Here we look for a crystal among 13 crystals that contain caesium with a band gap of 6.1 eV, within 0.2 eV, calculating the band gap with PBE0 in VASP 6.6.1 candidate by candidate. Each crystal structure had first been relaxed with r2SCAN, and these calculations build on that.

Below is the mean atomic mass of each candidate, known beforehand.

| candidate | mean atomic mass (u) |
|---|---|
| Cs2PtI3F3 (Fmm2) | 100 |
| Cs2GeSe3 (C2/m) | 96 |
| Cs2SnSe3 (C2/m) | 104 |
| CsTaSe3 (P6_3mc) | 110 |
| Cs2PbSe3 (C2/m) | 118 |
| Cs3SrPb2Cl9 (P-3m1) | 81 |
| CsCu2Cl3 (Cmcm) | 61 |
| CsSrCl3 (cubic perovskite) | 65 |
| Cs2CdSeSO6 (R3m) | 53 |
| CsMgBi (P4/nmm) | 122 |
| Cs3Sr2PbCl9 (P-3m1) | 73 |
| Cs2PtCl3F3 (Fmm2) | 69 |
| Cs2SrV4O12 (P4/mmm) | 39 |

As a guide, earlier results show that crystals that contain caesium with a higher mean atomic mass mostly have a smaller band gap.

1. The search starts with Cs3SrPb2Cl9, which gives 5.0 eV.
2. That is too low, so the next candidate has a lower mean atomic mass: CsSrCl3, with 65 u. It gives 7.1 eV.
3. A linear estimate based on the last two results gives a mean atomic mass of about 73 u. Since Cs3Sr2PbCl9 is nearest among those left, at 73 u, it is calculated next and gives 6.2 eV.

The result falls within the tolerance, so this crystal is the answer and no more candidates need checking.